# The pressure at which Hf3Si3N8 (Imm2) reaches a given lattice parameter a

At what pressure does the lattice parameter a of Hf3Si3N8 (Imm2) come to 5.59 Å, within 0.01 Å? This is answered by calculations with LDA, carried out in VASP 6.6.1. Within this data set, results can only be looked up at 0, 4, 8 and 16 GPa.

At 0 GPa, the first calculation gives 5.68 Å. The value so far is too high. Since pressure usually shortens the lattice parameters, the next run uses 8 GPa, which gives 5.63 Å. A linear estimate from the last two runs gives about 14.4 GPa. The next run is therefore at 16 GPa, the nearest available setting, and the result is 5.59 Å. Since this falls within the tolerance, the search is complete.

Below, the runs described in this section are gathered in one table, kept in the order in which they were made.

| pressure (GPa) | a (Å) |
|---|---|
| 0 | 5.68 |
| 8 | 5.63 |
| 16 | 5.59 |